Which of the crystals of space group P1 has the required band gap?

Worked exercise: from a list of 9 crystals of space group P1, identify one with a band gap of 5.6 eV, give or take 0.2 eV. The calculations use r2SCAN in VASP and are done one by one.

The table lists the candidates together with their mean atomic masses, which are already known.

```json
[
  {"candidate": "Ga2AsP", "mean atomic mass (u)": 61.34},
  {"candidate": "ScAl3N4", "mean atomic mass (u)": 22.74},
  {"candidate": "H4CO", "mean atomic mass (u)": 5.34},
  {"candidate": "PbSe2", "mean atomic mass (u)": 121.71},
  {"candidate": "Ga3AlN4", "mean atomic mass (u)": 36.52},
  {"candidate": "CdS", "mean atomic mass (u)": 72.23},
  {"candidate": "Cs4Mg3P4O16", "mean atomic mass (u)": 36.46},
  {"candidate": "Mg7ZnS8", "mean atomic mass (u)": 30.75},
  {"candidate": "Si", "mean atomic mass (u)": 28.09}
]
```

In earlier results for crystals of space group P1, those with a higher mean atomic mass have mostly had a smaller band gap, so we choose candidates with this in mind. We begin with Ga2AsP, and its band gap is found to be 1.5 eV. Since the value is too low, we choose H4CO, with a lower mean atomic mass of 5.34 u, and obtain 5.5 eV. This is the crystal we were looking for, so the search ends here.